# Search for a target ionisation energy among films with (11-20) faces

Among 14 films with (11-20) faces, I want the one whose ionisation energy comes to 2.76 eV within 0.10 eV. The ionisation energy is calculated with r2SCAN in the unnamed code, candidate by candidate. Earlier calculations give the following band gap for the candidates:

| candidate | crystal structure | film | band gap (eV) |
|---|---|---|---|
| ZnAl4As4Se(11-20) | R3m | 4.0 Å | 2.36 |
| NaBiS2(11-20) | R-3m | 6.1 Å | 0.65 |
| BaAgBi(11-20) | P6_3/mmc | 4.9 Å | 1.01 |
| KSrCO3F(11-20) | P-6m2 | 13.1 Å | 4.27 |
| ScAlGaN3(11-20) | P3m1 | 6.4 Å | 2.30 |
| ScInO3(11-20) | R3c | 8.2 Å | 2.56 |
| NaAlO2(11-20) | R-3m | 8.6 Å | 3.77 |
| KClO3(11-20) | R3m | 17.1 Å | 5.65 |
| InB3Sb2P2(11-20) | R3m | 3.7 Å | 1.19 |
| MgAlInO4(11-20) | R3m | 8.3 Å | 2.43 |
| CaClF(11-20) | P6_3/mmc | 5.9 Å | 5.70 |
| K4ZnP2(11-20) | R-3m | 8.4 Å | 0.62 |
| MgZn4Te5(11-20) | R3m | 6.5 Å | 2.05 |
| MgZn4SeS4(11-20) | R3m | 3.9 Å | 3.17 |

My choice follows earlier results for films with (11-20) faces, in which a larger band gap mostly came with a higher ionisation energy.

First candidate: BaAgBi(11-20). Its ionisation energy comes out as 3.74 eV. Too high, so next a crystal with a smaller band gap: K4ZnP2(11-20), at 0.62 eV. It gives 2.82 eV. That is the one. I stop here.